Setting the volume per atom of TaNb3Se8 (P2/m) by adjusting the biaxial strain in the (100) plane

Using SevenNet-l3i5 in SevenNet, we look for the biaxial strain in the (100) plane that brings the volume per atom of TaNb3Se8 (P2/m) to 22.594 Å³, within 0.020 Å³. Any answer must be taken from the settings that can actually be run, which are 0, +0.5, +1 and +1.5 %.

A first calculation at +1.5 % yields 22.830 Å³. The value so far is too high. Since stretching a crystal usually gives it more volume, the next run moves to +1 %, which gives 22.710 Å³. On a straight line through the two most recent points, the target would be met at about +0.52 %. The closest available setting, +0.5 %, gives 22.591 Å³. That is within the tolerance, and the search is complete.